This search goes through 11 crystals of four elements one at a time, calculating the band gap with r2SCAN+rVV10 in VASP 6.6.1, until one reaches 1.71 eV within 0.09 eV. The geometries used here come from an earlier relaxation with PBEsol.

Each candidate's mean atomic mass, already known, is given below.

```
candidate	structure	mean atomic mass (u)
Cd2SiGeN4	P2_1	47.7
ZrHfCN	Pm	73.9
ZnCdWO4	Pmc2_1	60.8
InBSbN	Pmm2	65.3
InNiCuSn	F-43m	88.9
ScInAg2O4	P-3m1	54.9
Zn4TeSe2S	Pm	72.4
In2Pd3PCl	R3m	87.9
In2Ag2Te3Se	C2	113.4
KLaTi2O6	Amm2	37.0
BaZr2PbO6	Amm2	62.3
```

Earlier results for crystals of four elements suggest that the band gap is mostly smaller where the mean atomic mass is higher, and the search uses this as a guide.

1. We began with InBSbN, which gives 0.00 eV.
2. Since the value falls short, we chose KLaTi2O6, with a lower mean atomic mass of 37.0 u, and obtained 2.26 eV.
3. Linearly, the target should lie at a mean atomic mass of about 43.9 u. The nearest remaining crystal is Cd2SiGeN4 (47.7 u), which gives 1.77 eV.

So this is the one, and the search is complete after three runs.